# Finding the biaxial strain in the (001) plane at which GaInAsP (Pmm2) reaches a set in-plane stress

Problem: at which biaxial strain in the (001) plane does the in-plane stress of GaInAsP (Pmm2) reach 0.57 GPa, within 0.10 GPa? Calculations with MACE-MPA-0+D3(BJ) in MACE answer this. At settings other than -1.5, -0.75, +0.75 and +1.5 %, no runs are possible.

To begin, −1.5 % is tried, giving −1.25 GPa.

Here the value is too low. It is known that more stretching needs more tensile stress, so +0.75 % is chosen next. The run gives 0.57 GPa.

The search therefore ends here, after two runs, with a result close enough to 0.57 GPa.